Search over biaxial strain in the (0001) plane for a target in-plane stress in Ru (hcp)

The objective was an in-plane stress of -12.451 GPa (tolerance 1.000 GPa) for Ru (hcp), adjusted through the biaxial strain in the (0001) plane. Runs were done in VASP with r2SCAN. Only the settings -1.6, -0.8, +0.8 and +1.6 % were available for runs.

The first run, at -0.8 %, gave -5.760 GPa. The last result was too high. The next setting, -1.6 %, was chosen on the side indicated by the fact that more stretching needs more tensile stress. It gave -12.149 GPa. This was within the tolerance, and the search ended after two runs.